Finding the pressure at which the mean nearest-neighbour distance of ZrHf2Cr3N6 (Amm2) is 2.059 Å, within 0.003 Å, took several SevenNet-0 calculations in SevenNet, which I describe below. I should add that I can only run the calculations at 0, 4, 8 and 12 GPa and at nothing in between.

To begin with I tried 0 GPa, which gave 2.067 Å.

Since the value was too high and pressure usually brings the atoms closer together, the sensible next step was 4 GPa. It gave 2.054 Å. No setting reached the target in the end. 0 GPa and 4 GPa are neighbours among the available settings, and 2.059 Å lies between their results, yet neither result falls within the tolerance. The closer of the two is 4 GPa, with 2.054 Å, and a straight line between them reaches the target at about 2.5 GPa.